We look among 17 films that contain iron for one with a net spin moment per atom of 1.619 μB, within 0.080 μB. Each candidate is calculated separately with PBEsol in the unnamed code. From earlier calculations we have the following values of density of states near the Fermi level for the candidates.

\begin{tabular}{lrrr}
\hline
candidate & crystal structure & film & DOS within 0.2 eV of the Fermi level (states/eV per atom) \\
\hline
Mn2Fe2Co(100) & C2/m & 11.5 Å & 1.243 \\
FeCo2Ru(001) & – & 8 Å, Ru at the surface & 1.078 \\
MnFeCo2(001) & – & 8 Å, Mn at the surface & 0.906 \\
FeNi(100) & C2 & 8.1 Å & 0.903 \\
Fe5Ni2(100) & C2/m & 4.1 Å & 1.189 \\
FeCoTe2(100) & Imm2 & 9.8 Å & 0.857 \\
Mn2FeCuPd2Si2(110) & – & 8 Å, Cu at the surface & 0.498 \\
BaFe2As2(100) & I4/mmm & 5.9 Å & 0.959 \\
FeNiB(010) & Ima2 & 7.5 Å & 0.800 \\
FeCo2(001) & Cmcm & 10.2 Å & 1.075 \\
Mn2Fe3(001) & C2/m & 8.8 Å & 1.152 \\
MnFe2Co(110) & P4/mmm & 3.9 Å & 1.425 \\
MnFePdSi(110) & F-43m & 8.2 Å & 0.722 \\
CaFe2As2(100) & I4/mmm & 7.9 Å & 0.807 \\
TiFeO3(10-11) & R-3 & 8.3 Å & 0.308 \\
CaFe2P2(100) & I4/mmm & 7.6 Å & 0.721 \\
FeSn(10-11) & – & 8 Å, Sn at the surface & 0.924 \\
\hline
\end{tabular}

Earlier results for films that contain iron show that those with a higher density of states near the Fermi level mostly have a larger net spin moment per atom. We use this to decide which candidate to try next. The first candidate is MnFeCo2(001), and its net spin moment per atom comes out as 2.295 μB. The value exceeds the target. Next is CaFe2P2(100), with a lower density of states near the Fermi level, namely 0.721 states/eV per atom. The calculation gives 0.130 μB. A linear estimate from the last two points suggests a density of states near the Fermi level near 0.848 states/eV per atom. The closest remaining candidate is FeCoTe2(100), at 0.857 states/eV per atom, which gives 0.407 μB. As the value falls short of the target, the next candidate is chosen with a higher density of states near the Fermi level. This is FeNi(100) (0.903 states/eV per atom), which yields 1.669 μB. We have found the crystal we were looking for, after four runs.